I am looking for a crystal among 11 crystals of space group Pm whose minimum optical phonon frequency is 119 cm⁻¹, within 3 cm⁻¹. Each candidate is calculated in turn with PET-OMat-S in UPET.

The bulk modulus of each candidate is known from earlier calculations and is listed below.

| candidate | bulk modulus (GPa) |
|---|---|
| Cd3Pd3Sb2 | 74.1 |
| Ta3NiSi4 | 176.4 |
| FeCo2PtB4 | 283.3 |
| CoNiPdPt | 166.4 |
| B4Sb2AsP | 116.4 |
| Mn3PdIrMo3 | 192.5 |
| Ni2PdIrSi2Ge2 | 151.4 |
| Ni2CuAg3Sn2 | 100.5 |
| HfCo2NiSi4 | 158.3 |
| Ta3VB4 | 276.9 |
| VCo4Ni3Si4 | 201.4 |

For crystals of space group Pm, earlier results suggest that a higher bulk modulus mostly goes with a higher minimum optical phonon frequency, and the choice of candidates follows this. The first candidate is CoNiPdPt, and its minimum optical phonon frequency comes out as 80 cm⁻¹. Below target. The next choice is FeCo2PtB4, with a higher bulk modulus of 283.3 GPa, giving 122 cm⁻¹. The search is complete after two runs, since this crystal is the one that was looked for.